Calculations with PBEsol (GPAW 26.7.0) were run on one candidate after the other to find which of 14 crystals that contain germanium has a minimum direct gap of 1.383 eV, with a tolerance of 0.050 eV. Prior to computing the properties, each structure was relaxed with rev-vdW-DF2.

Each candidate's mean atomic mass, known before the search, is shown below.

| candidate | structure | mean atomic mass (u) |
|---|---|---|
| ZnGeSn2O4 | Cm | 54.9 |
| GeBiSbSe4 | Cm | 102.8 |
| Ge2Sn2TeSe3 | Pm | 93.4 |
| CdGeSn2O4 | Cm | 60.8 |
| Ge2SeS | Pmn2_1 | 64.1 |
| GePbO2 | P4/nmm | 78.0 |
| Ge2SbAsTe5 | P3m1 | 108.9 |
| GeBiSbS4 | Cm | 75.9 |
| GeBiSbTe4 | Cm | 130.5 |
| Ge8Se7S | Pm | 72.9 |
| GeS | R3m | 52.3 |
| GeSnSe2 | P2_1/m | 87.3 |
| Ge4Se3S | Pmm2 | 69.9 |
| Ge4TeSe2S | Pm | 76.0 |

Earlier results for crystals that contain germanium show that those with a higher mean atomic mass mostly have a smaller minimum direct gap. This trend guided the choice of candidates. The first candidate is Ge2SbAsTe5, with a calculated minimum direct gap of 0.257 eV. Since the value falls short, a candidate with a lower mean atomic mass comes next. That is ZnGeSn2O4 (54.9 u), which gives 1.600 eV. A straight line through the last two results puts the target at a mean atomic mass of about 63.6 u. Of the remaining candidates, Ge2SeS comes nearest (64.1 u) and gives 1.014 eV. From a straight line through the two most recent results, the target corresponds to a mean atomic mass of roughly 58.3 u. The nearest remaining candidate, CdGeSn2O4 (60.8 u), gives 1.411 eV. At 1.411 eV, CdGeSn2O4 meets the target, which completes the search after four runs.